At which biaxial strain in the (001) plane does the volume per atom of Si5GeC4 (Imm2) reach 11.57 Å³, within 0.02 Å³? Calculations with r2SCAN in VASP 6.6.1 answer this. The available settings are -2.25, -1.5, -0.75 and 0 %. Runs at other settings are not possible.

Run 1 at 0 %: 11.92 Å³. With the value too high, the search moves toward −0.75 % because stretching a crystal usually gives it more volume. That run gives 11.80 Å³. The linear estimate from the last two runs is about −2.19 %. The next run uses the nearest available setting, −2.25 %, and gives 11.56 Å³. The target is met at −2.25 %, with 11.56 Å³.